# Na2CO3 (C2/m): dependence of the band gap on biaxial strain in the (001) plane

Target: a band gap of 3.785 eV (tolerance 0.002 eV) for Na2CO3 (C2/m), adjusted through the biaxial strain in the (001) plane. Method: PBEsol, GPAW 26.7.0. Prior to these calculations, the crystal structures were relaxed with PBE. Within this data set, the setting takes the values -2.4, -1.2, 0, +1.2 and +2.4 % only.

A first run was made at 0 %. It gives 3.761 eV. Since the result falls short of the target and one run does not indicate the direction, a second calculation was made at -2.4 %. It yields 3.784 eV. This is within the tolerance, and the search ends after two runs.